The question here is which of the 12 films with (11-20) faces comes to an ionisation energy of 6.2 eV, to within 0.1 eV. Calculations are done one candidate at a time, with LAK in VASP 6.6.1. The crystal structures had been relaxed beforehand with PBE, not with the method used for these calculations. Earlier calculations give the following values of band gap for the candidates:

| candidate | crystal structure | film | band gap (eV) |
|---|---|---|---|
| MgSiN2(11-20) | P3m1 | 9.3 Å | 2.18 |
| SnPbTeSe(11-20) | R3m | 4.5 Å | 1.34 |
| Al2BiAs(11-20) | P3m1 | 12.8 Å | 0.96 |
| BiSb(11-20) | R3m | 11.2 Å | 0.29 |
| K4ZnP2(11-20) | R-3m | 11.3 Å | 0.79 |
| LaBiS3(11-20) | P3m1 | 4.6 Å | 1.98 |
| MgCdTe2(11-20) | R3m | 7.0 Å | 2.31 |
| SiGe2Sn(11-20) | R3m | 6.3 Å, H-capped | 1.71 |
| BP(11-20) | wurtzite | 8.0 Å | 1.49 |
| Al2PN(11-20) | P3m1 | 8.7 Å | 1.78 |
| Ga3SbAs2(11-20) | P3m1 | 8.4 Å | 1.24 |
| GaAlP2(11-20) | P3m1 | 3.9 Å | 2.56 |

Among films with (11-20) faces, a larger band gap has mostly gone with a higher ionisation energy in earlier results. The search used this as a guide.

SiGe2Sn(11-20) is calculated first and gives 4.9 eV.

With the result too low, the next choice is GaAlP2(11-20), which has a larger band gap (2.56 eV). The calculation gives 6.2 eV.

This crystal is therefore the one sought, and the search ends here.